The question here is simple: which pressure gives NbN (WC type) a lattice parameter a of 2.954 Å, to within 0.001 Å? We answer it step by step with PBE calculations in SIESTA. We are limited to a fixed set of settings here, namely 0, 1.5, 3 and 4.5 GPa, so no other values can be chosen.

We begin at 4.5 GPa, which gives 2.949 Å. With the value currently too low, we can use the fact that pressure usually shortens the lattice parameters. This points us to 3 GPa, which gives 2.955 Å.

This is near enough to 2.954 Å, so we stop after two runs. If we interpolate between runs, the value would be exactly 2.954 Å at roughly 3.25 GPa.